For Zr4Cu4HgGe (Cmmm), which biaxial strain in the (010) plane gives a volume per atom of 16.750 Å³, within 0.020 Å³? I find out by running PBEsol calculations in GPAW 26.7.0. I can only run the calculations at -1, -0.5, 0, +0.5 and +1 %, so the answer must be picked from these settings.

I start at 0 % and get 16.711 Å³. The current result is too low. I use the fact that stretching a crystal usually gives it more volume to choose the side, and run +0.5 %. The result is 16.803 Å³. I have to stop without a setting that fits. 0 % and +0.5 % sit next to each other and bracket 16.750 Å³, but each result is outside the tolerance. Of the two, 0 % comes closest at 16.711 Å³. On a straight line between them, the target would be met at about +0.21 %.